### Setting the mean nearest-neighbour distance of MnAl2Co (P4/mmm) through the biaxial strain in the (110) plane

The target is a mean nearest-neighbour distance of 2.481 Å for MnAl2Co (P4/mmm), with a tolerance of 0.002 Å. The biaxial strain in the (110) plane is varied between runs, each calculated with PBEsol in the unnamed code. At settings other than -2.4, -1.2, 0, +1.2 and +2.4 %, no runs could be done.

The search begins at +1.2 %, where the result is 2.493 Å.

The current result is too high, and stretching a crystal usually moves its atoms apart. This fixes the side on which the next setting is chosen. At 0 % the calculation gives 2.482 Å.

With this value the tolerance is met, and the search is complete.